**Finding the pressure that gives LaCuO2 (R-3m) a specified band gap**

The task is to find the pressure at which the band gap of LaCuO2 (R-3m) reaches 2.32 eV, within 0.01 eV. This is answered by calculations with PBEsol in VASP. Runs are possible at 0, 4, 8 and 16 GPa, and at no intermediate or other setting.

The initial calculation at 8 GPa yields 2.37 eV. The value is too high, but the direction in which to move is not yet known. A second run is therefore made at 16 GPa, giving 2.32 eV. The result agrees with the target of 2.32 eV within the tolerance, so the search is complete after two runs.